Goal: the pressure at which the lattice parameter b of AlGa2In3P6 (Pm) reaches 3.91 Å, within 0.01 Å. Calculations use r2SCAN in VASP 6.6.1. Calculations can be done for 0, 1.5, 3 and 6 GPa and for no other settings.

Starting point: 0 GPa. Result: 4.01 Å.
The result is too high. From physics, pressure usually shortens the lattice parameters. That points to 1.5 GPa as the next setting. 1.5 GPa gives 3.98 Å.
Drawing a straight line through the two latest runs points to about 5.0 GPa. So the next run is at 6 GPa, which gives 3.91 Å.
This is close enough. The search is complete after three runs.

Here are the runs, in the order in which they were done.

| pressure (GPa) | b (Å) |
|---|---|
| 0 | 4.01 |
| 1.5 | 3.98 |
| 6 | 3.91 |